The task: find the biaxial strain in the (0001) plane at which Si3N4 (P6_3/m) has a strain normal to the plane of -1.021 %, within 0.100 %. We calculate with MACE-MPA-0+D3(BJ) in MACE 0.3.16. Here the calculation accepts only a few settings, namely -2.4, -1.2, +1.2 and +2.4 %.

Our first setting is +1.2 %. It gives -0.546 %. The value so far is too high. Since a crystal that is stretched in a plane usually gets thinner across it, we move to +2.4 %, which gives -1.004 %. With this value inside the tolerance, the search is complete after two runs.